# Locating the pressure at which CdCu2SnSe4 (I-42m) attains a required density

The aim here is to find the pressure for which CdCu2SnSe4 (I-42m) has a density of 5.82 g/cm³, to within 0.03 g/cm³. Calculations were carried out with UPET 0.3.1 at the PET-OMat-S level. Runs are available at 0, 1, 2 and 4 GPa and at no other settings.

The initial setting of 0 GPa results in 5.52 g/cm³.

Given that pressure raises the density, and that the value found so far is too low, the search continues at 2 GPa. The result there is 5.72 g/cm³.

This moves towards the target but does not reach it. Continuing in the same direction to 4 GPa yields 5.89 g/cm³.

Between the neighbouring settings 2 GPa and 4 GPa the result passes through the target of 5.82 g/cm³, but neither setting itself comes within the tolerance. The best available result is therefore that for 4 GPa, 5.89 g/cm³. On a linear interpolation, the target corresponds to about 3.2 GPa.